Among 10 crystals of space group R3m, the aim is to find one with an effective electron mass of 0.490 mₑ, within 0.020 mₑ, by calculating the effective electron mass with PBE in CP2K 2026.2 for one candidate after another. Earlier calculations provide the minimum direct gap for every candidate, as collected in the following table.

| candidate | minimum direct gap (eV) |
|---|---|
| Zn7Te5Se2 | 0.5 |
| Zn7Se3S4 | 1.3 |
| KLaTeS | 2.1 |
| BaSrSO | 2.6 |
| MgPbS2 | 1.4 |
| ZrHfGeSnO6 | 3.1 |
| Al7As3P4 | 2.2 |
| ZnAlInS4 | 1.3 |
| CsRbICl | 3.8 |
| Zn3Cd2SeS4 | 0.7 |

Since earlier results for crystals of space group R3m show a larger minimum direct gap mostly going with a larger effective electron mass, the candidates are chosen accordingly.

First comes Zn7Te5Se2, with an effective electron mass of 0.077 mₑ. That is too low, so a crystal with a larger minimum direct gap comes next: Al7As3P4, whose minimum direct gap is 2.2 eV. It gives 0.331 mₑ. Linear estimation from the last two results suggests a minimum direct gap of about 3.3 eV. Nearest among those left is ZrHfGeSnO6, with 3.1 eV, which gives 0.481 mₑ. The crystal thus meets the target within the tolerance, and the search ended.